We searched 12 films with (010) faces for one with an electron affinity of 4.19 eV (within 0.07 eV). Candidates were calculated one after another with PBE in GPAW.

From earlier calculations we had the following values of band gap for the candidates.

| candidate | crystal structure | film | band gap (eV) |
|---|---|---|---|
| Na3ScCl6(010) | P2_1/c | 7.2 Å | 3.7 |
| Cs2Rb2Se3S3(010) | Cm | 8.0 Å | 1.2 |
| ZrTiS4(010) | P2_1/m | 3.7 Å | 1.4 |
| AgBiS(010) | Pnma | 4.4 Å | 0.5 |
| SnS(010) | Pnma | 6.0 Å | 0.9 |
| Al3AsP2(010) | Imm2 | 5.9 Å | 0.2 |
| Ta2O5(010) | Pmmn | 6.6 Å | 1.9 |
| SnPb2SeS2(010) | Cm | 8.5 Å | 1.1 |
| YF3(010) | Pnma | 10.4 Å | 7.2 |
| AlGa4As5(010) | Cm | 6.1 Å | 0.4 |
| YTaO4(010) | C2/c | 16.6 Å | 3.5 |
| MgZn3O4(010) | Cm | 8.2 Å | 1.7 |

The choice followed earlier results for films with (010) faces, in which a larger band gap was mostly accompanied by a smaller electron affinity.

1. A first calculation for Na3ScCl6(010) gave 3.38 eV.
2. Since the result was too low, we chose MgZn3O4(010), with a smaller band gap (1.7 eV). Its result was 4.20 eV.

MgZn3O4(010) gave 4.20 eV, which met the target. That was two runs in total.